To find which of 16 crystals that contain copper has a mean nearest-neighbour distance within 0.03 Å of 2.55 Å, I calculated the candidates in turn with PET-OMat-S, using UPET 0.3.1.

The mean atomic mass is already known for every candidate, and I list it below.

| candidate | structure | mean atomic mass (u) |
|---|---|---|
| Sr2CaMgCu4Sb4 | C2/m | 81.7 |
| MgCuO2 | Pmc2_1 | 30.0 |
| MgCuMo2O8 | P2 | 34.0 |
| MnAlCoCu | P4mm | 51.1 |
| ScMn2CuS4 | P4/mmm | 43.3 |
| CuAuGe2 | Pmn2_1 | 101.4 |
| Ti2AlCu | Cmmm | 46.6 |
| Cu3AgAs4S4 | Pm | 60.5 |
| Al12CuRu | Amm2 | 34.9 |
| ZnBe2Al2Cu | Pm | 33.5 |
| CuAuPd4Sn2 | Amm2 | 115.5 |
| CdCuAg | Cmcm | 94.6 |
| Al5Cu4Ag | Cm | 49.7 |
| CoCu4Ag | Cm | 70.2 |
| CoCu3 | Fm-3m | 62.4 |
| Be4CuAs3 | P-6m2 | 40.5 |

The choice was guided by earlier results on crystals that contain copper: those with a higher mean atomic mass mostly also have a larger mean nearest-neighbour distance.

1. The first candidate was Al5Cu4Ag. Its mean nearest-neighbour distance is 2.49 Å.
2. As the last result was too low, the search moved to a higher mean atomic mass and took Cu3AgAs4S4 (60.5 u), giving 2.31 Å.
3. Cu3AgAs4S4 went the wrong way, contrary to what I expected from its mean atomic mass. So mean atomic mass is only part of the picture, and I continued. As the last result was too low, the search moved to a higher mean atomic mass and took CdCuAg (94.6 u), giving 2.68 Å.
4. From a linear estimate based on the last two results, the target should be near a mean atomic mass of 82.6 u. The closest remaining candidate is Sr2CaMgCu4Sb4, at 81.7 u, which gave 2.79 Å.
5. With Sr2CaMgCu4Sb4 I ended up further from the target, which the rule of thumb didn't predict. Other factors besides mean atomic mass must matter. I kept going. Being too high, this value points to a crystal with a lower mean atomic mass. CoCu3, with 62.4 u, is calculated next and gives 2.47 Å.
6. Joining the last two results with a straight line, I expected the target at a mean atomic mass of roughly 67.2 u. So I took CoCu4Ag (70.2 u) and got 2.56 Å.

The calculation for CoCu4Ag gives 2.56 Å, which meets the target. That was after six runs.